Using LAMMPS and rigid-ion Morse, we sought the biaxial strain in the (001) plane at which the volume per atom of TiSiO4 (Cmmm) comes to 9.273 Å³, with a tolerance of 0.020 Å³. Runs are available only at -1.5, -0.75, 0, +0.75 and +1.5 %.

The run at 0 % comes first and gives 9.369 Å³.

The value so far is too high. Since stretching a crystal usually gives it more volume, the next setting is -0.75 %, which gives 9.284 Å³.

The target, 9.273 Å³, is met within tolerance, and the search ends.